Screening crystals of space group P2/m that contain nitrogen by transverse speed of sound

The question is which of 9 crystals of space group P2/m that contain nitrogen reaches a transverse speed of sound of 4.27 km/s, within 0.04 km/s. I compute the candidates one by one with r2SCAN in VASP 6.6.1.

The volume per atom of each candidate is known from earlier calculations and is listed below.

| candidate | volume per atom (Å³) |
|---|---|
| YSc2AlN4 | 11.62 |
| Y2ScInN4 | 13.36 |
| Y2ScAlN4 | 12.30 |
| Sc2AlInN4 | 11.02 |
| LaSc2AlN4 | 12.78 |
| YSc2InN4 | 12.58 |
| YGa2InN4 | 11.52 |
| Sc2AlGaN4 | 10.15 |
| Y2ScGaN4 | 12.63 |

For crystals of space group P2/m that contain nitrogen, a larger volume per atom has mostly gone with a lower transverse speed of sound in earlier results, and this guided my choice. LaSc2AlN4 comes first, and its transverse speed of sound is 4.32 km/s. Since the value is above the target, I choose Y2ScInN4, whose volume per atom is larger at 13.36 Å³. Its result is 4.29 km/s. This is the crystal I was looking for.